Among 10 crystals that contain silicon, one with a minimum direct gap of 7.60 eV, within 0.20 eV, is sought. The minimum direct gap is calculated for one candidate after another with HSE03 in the unnamed plane-wave code. All calculations were performed on structures relaxed with PBE.

The mean atomic mass of each candidate is already known and is listed below.

| candidate | structure | mean atomic mass (u) |
|---|---|---|
| ZrSiC2 | P3m1 | 35.8 |
| Cs2BaSi4 | Ima2 | 73.6 |
| VCoSi | half-Heusler | 46.0 |
| MgZnSi4O10 | Amm2 | 22.6 |
| SnSiO4 | I-4 | 35.1 |
| HfSiO4 | F-43m | 45.1 |
| SiGeSn2O8 | Cmm2 | 38.8 |
| SiO2 | P3_121 | 20.0 |
| HfSi3C4 | P3m1 | 38.8 |
| ZrSi3O8 | P2/m | 25.3 |

Earlier results for crystals that contain silicon show that a higher mean atomic mass mostly goes with a smaller minimum direct gap. This is used to guide the choice. As the first candidate, HfSiO4 is calculated, and its minimum direct gap comes out as 6.03 eV. The value lies below the target. The next candidate, SnSiO4, has a lower mean atomic mass (35.1 u) and yields 4.89 eV. With SnSiO4, the search moves away from the target despite the rule of thumb, indicating that the mean atomic mass is not all that counts. Further candidates are considered. As the value is too low, SiO2 is calculated next, its mean atomic mass being lower at 20.0 u. The result is 7.56 eV. With this result, the search is concluded. This crystal meets the target.